This entry records a search among 9 crystals that contain phosphorus for one with a band gap of 1.182 eV, within 0.060 eV. Candidates are calculated one after another with PBEsol+D3(BJ), using Quantum ESPRESSO. The crystal structures were relaxed beforehand with PBEsol.

The mean atomic mass of each candidate is already known and is listed below.

```
candidate          mean atomic mass (u)
GaP (zinc blende)                  50.3
Al4AsPN2 (Pm)                      30.2
In7SbAs5P (R3m)                    95.1
Al2GaIn3P6 (P3m1)                  54.5
CaBe2P2 (P-3m1)                    24.0
CaPb2P2 (P-3m1)                   103.3
GaInSbP (P3m1)                     84.3
In4AsPN2 (Pm)                      74.1
AlGaInP3 (Cm)                      50.7
```

Candidates are picked using a trend seen in earlier results for crystals that contain phosphorus, where a higher mean atomic mass mostly goes with a smaller band gap.

First, CaPb2P2 is calculated: 0.000 eV. This is too low, so a crystal with a lower mean atomic mass is tried next: AlGaInP3, whose mean atomic mass is 50.7 u. It gives 1.421 eV. A linear estimate from the last two results points to a mean atomic mass of roughly 59.5 u. The closest remaining candidate is Al2GaIn3P6, at 54.5 u, which gives 0.808 eV. The search ended without a match. Going by the results so far and the rule that guided the search, the wanted crystal should have a mean atomic mass between 50.7 u and 54.5 u, but none of the untried candidates falls within that range. The closest result was that of AlGaInP3, at 1.421 eV.